Goal: a Debye temperature of 509 K, within 20 K, among 13 crystals of space group Cm. The Debye temperature comes from MACE-MPA-0+D3(BJ) calculations in MACE, one candidate at a time. Earlier calculations provide the volume per atom for all candidates, listed here.

| candidate | volume per atom (Å³) |
|---|---|
| ScAlGaInO6 | 11.82 |
| GdGa3O6 | 12.30 |
| ZnBeHgTe3 | 28.14 |
| Li4Nb4SO7 | 10.55 |
| LaLu5Sc2O12 | 13.18 |
| Y2SiGeO7 | 13.73 |
| Ga3In3AsP5 | 23.53 |
| Mg2TiSiO6 | 9.90 |
| CdSn5O6 | 18.01 |
| La4C4S3O | 21.04 |
| TaNb3N4O4 | 13.86 |
| Al3Ga2InAs5P | 23.22 |
| MgZn2Be2O5 | 9.68 |

The choice is guided by earlier results for crystals of space group Cm. In these, crystals with a larger volume per atom mostly have a lower Debye temperature.

First candidate: LaLu5Sc2O12, with a Debye temperature of 377 K. The value falls short, so I move to MgZn2Be2O5, where the volume per atom is smaller (9.68 Å³). It gives 592 K. The last two results, on a straight line, call for a volume per atom near 11.03 Å³. Li4Nb4SO7 comes closest with 10.55 Å³ and gives 575 K. Above target. The next choice is GdGa3O6, with a larger volume per atom of 12.30 Å³, giving 378 K. A straight line through the last two results puts the target at a volume per atom of about 11.14 Å³. Of those left, ScAlGaInO6 comes nearest (11.82 Å³). It gives 413 K. Summary after five runs: the search found no crystal. With 509 K as the target, the search rule and the results in hand place the wanted volume per atom between 10.55 Å³ and 11.82 Å³, and no remaining candidate has a value there. The closest result was 575 K, for Li4Nb4SO7.